## Adjustment of biaxial strain in the (001) plane to meet a density specification for CoNi2Ge6 (I4/mmm)

Question: at which biaxial strain in the (001) plane does the density of CoNi2Ge6 (I4/mmm) reach 7.22 g/cm³, within 0.01 g/cm³? Calculations with PBEsol in CP2K 2026.2 are used to answer it. Runs are available only at -1, -0.5, 0, +0.5 and +1 %.

A first calculation at 0 % returns 7.29 g/cm³. So far the value is too high, and stretching a crystal usually lowers its density. On that basis +1 % is next. Outcome: 7.22 g/cm³. With 7.22 g/cm³ at +1 %, the target is reached in two runs.